This search looked for a crystal among 9 crystals that contain oxygen whose refractive index was 1.844 to within 0.020. Each candidate was calculated separately with PBE in VASP 6.6.1. Values of minimum direct gap for each candidate, taken from earlier calculations, were as follows.

```
candidate	minimum direct gap (eV)
Sr2TiPbO6 (P4mm)	1.2
ScAlO3 (R-3c)	3.9
ZrHfTi2O8 (C222)	2.2
KLaHf2O6 (Fm-3m)	2.7
MgSnB2O6 (R-3)	3.7
ZrTiGe2O6 (P4mm)	2.9
AlBO3 (R-3c)	5.9
CsAg3O2 (P-3m1)	1.5
GeO2 (R32)	3.1
```

Among crystals that contain oxygen, a larger minimum direct gap had mostly gone with a lower refractive index in earlier results, and the choice was guided by this. For the first candidate, CsAg3O2, the calculated refractive index was 2.019. Since the last result exceeded the target, ZrHfTi2O8 was tried next, as its minimum direct gap of 2.2 eV was larger. It gave 2.343. ZrHfTi2O8 went against the expected trend, moving the result away from the target. Since minimum direct gap did not account for this alone, the search continued. Being too high, the value called for a crystal with a larger minimum direct gap. MgSnB2O6, at 3.7 eV, was chosen and gave 1.839. The tolerance was met with this crystal, and the search ended.